The question is this. At which biaxial strain in the (001) plane does the maximum zone-centre phonon frequency without LO shift of Na2MgZnAs2 (P-4m2) reach 313.0 cm⁻¹, within 1.0 cm⁻¹? Calculations with LDA in SIESTA will answer it. Runs are possible at -2, -1, 0, +1 and +2 %, and at no other setting.

At 0 %, the starting point, the value is 322.5 cm⁻¹.

This is too high. One run does not show which way to go. A second run is therefore made at -2 %. It gives 333.8 cm⁻¹.

A straight line through the two latest results suggests about +1.7 %. Since +2 % is the nearest setting, we run there. It gives 312.4 cm⁻¹.

This lies within the tolerance of the target, so the search ends.